A mean nearest-neighbour distance of 1.85 Å, to within 0.04 Å, is the aim of a search among 10 crystals of three elements. Candidates are calculated one at a time with r2SCAN in VASP 6.6.1.

The mean atomic mass of each candidate is already known and is listed below.

| candidate | mean atomic mass (u) |
|---|---|
| Zr3SnO8 (C2/m) | 43 |
| NbWC (P3m1) | 96 |
| SiGe3O8 (Immm) | 31 |
| Rb2Pt3S4 (Fmmm) | 98 |
| CaCuPt4 (Cmmm) | 147 |
| In2AuSb3 (P-3m1) | 132 |
| CuPbSe2 (P4/mmm) | 107 |
| TaNb5N6 (Cm) | 61 |
| V2CdO6 (C2/m) | 34 |
| Ta2PdO6 (P4_2/mnm) | 63 |

For crystals of three elements, a higher mean atomic mass has mostly been found together with a larger mean nearest-neighbour distance. The next candidate is chosen on this basis.

1. In2AuSb3 is calculated first and yields 2.91 Å.
2. This is too high, so a crystal with a lower mean atomic mass is taken next: SiGe3O8, with 31 u. It gives 1.83 Å.

This crystal matches the target of 1.85 Å, and the search is stopped.